Finding the biaxial strain in the (001) plane that gives MnSbS2Br (C2/m) a chosen volume per atom

In this part I wanted to find out at which biaxial strain in the (001) plane the volume per atom of MnSbS2Br (C2/m) reaches 23.48 Å³, within 0.04 Å³. To answer this I ran calculations with MACE-MPA-0 in MACE 0.3.16. The settings available to me were -3, -2, -1 and 0 %, and no others.

My first run, at 0 %, gave 24.34 Å³. The value so far was too high. Since stretching a crystal usually gives it more volume, I moved to -2 %, which gave 23.75 Å³. From a linear estimate based on the last two runs, the target should be at about -2.9 %. I ran the closest available setting, -3 %, and got 23.47 Å³. Because this result is within the tolerance of the target, I did not need any further runs.